For ScInN2 (P4/mmm), we are looking for the strain along [110] under uniaxial stress that gives a mean nearest-neighbour distance of 2.292 Å within 0.001 Å. Each run is a PBE calculation in the unnamed code. We can carry out the calculations at 0, +1.2, +2.4 and +3.6 %, and at no other settings.

Starting from 0 %, we get 2.299 Å. A value that is too high from the very end of the range narrows things down to one side. Our next run therefore used +1.2 %, and it returned 2.292 Å. This is close enough to the target of 2.292 Å, and we stop after two runs.